The aim is to find, among 10 crystals of space group C222, a crystal whose density is 5.540 g/cm³, to within 0.200 g/cm³. Candidates are calculated one after the other using SevenNet-0 in SevenNet 0.13.0.

Below is the mean atomic mass of each candidate, known beforehand.

| candidate | mean atomic mass (u) |
|---|---|
| Si11Sn | 36 |
| Fe5Ni3 | 57 |
| HfV3Si4Ge4 | 61 |
| HfTiNb2O8 | 45 |
| TiSi2O6 | 22 |
| HfSi2O6 | 37 |
| Zr2HfGeO8 | 47 |
| ZrSi2O6 | 27 |
| In6AsP5 | 77 |
| MgZn2O3 | 34 |

Earlier results for crystals of space group C222 show that those with a higher mean atomic mass mostly have a higher density, which helps guide the choice.

A first calculation for Fe5Ni3 yields a density of 8.315 g/cm³. Too high. Moving to a lower mean atomic mass, the next choice is MgZn2O3 (34 u), which yields 4.536 g/cm³. From a straight line through the last two points, the target corresponds to a mean atomic mass of roughly 40 u. Among the remaining crystals, HfSi2O6 with 37 u comes closest. It gives 3.522 g/cm³. The result for HfSi2O6 moved away from the target, against the rule of thumb, so the mean atomic mass is not all that counts. The search goes on. Since the result is below the target, a crystal with a higher mean atomic mass comes next. Zr2HfGeO8, at 47 u, gives 5.665 g/cm³. So this is the crystal in question, and the search stops after four runs.